I want to find the share of Mg replaced by Cd at which the lattice parameter b of Mg3ZnO4 (Pmmm) reaches 4.3715 Å, within 0.0200 Å, using r2SCAN calculations in the unnamed code. My runs have to be done at one of 0, 33.3, 66.7 and 100 %.

The first run, at 0 %, gives 4.2188 Å.

My starting point was already at the end of the range, and the result there was too low. That leaves only one direction to go, so the next run was 33.3 %, which gave 4.3783 Å.

Close enough to 4.3715 Å. Search done.